**Selecting one of the crystals of space group P4mm that contain oxygen by its band gap**

Which of 8 crystals of space group P4mm that contain oxygen has a band gap of 3.2 eV, within 0.1 eV? The band gap is calculated for one candidate at a time with HSEsol in the unnamed code. The crystal structures had been relaxed with PBEsol before these calculations.

The candidates and their known mean atomic mass are as follows:

| candidate | mean atomic mass (u) |
|---|---|
| HfTiPb2O6 | 73.68 |
| ZrTiPb2O6 | 64.95 |
| SrTiO3 | 36.70 |
| PbTiO3 | 60.61 |
| Sr2ZrTiO6 | 41.03 |
| TiSnPb2O6 | 67.70 |
| CaTiO3 | 27.19 |
| BaTiO3 | 46.64 |

The choice is guided by a trend seen in earlier results for crystals of space group P4mm that contain oxygen: those with a higher mean atomic mass mostly show a smaller band gap.

For the first candidate, ZrTiPb2O6, the result is 2.9 eV. Too low, so BaTiO3 is tried next, with a lower mean atomic mass of 46.64 u. Its result is 3.3 eV. This crystal is the one that was looked for, so the search ends after two runs.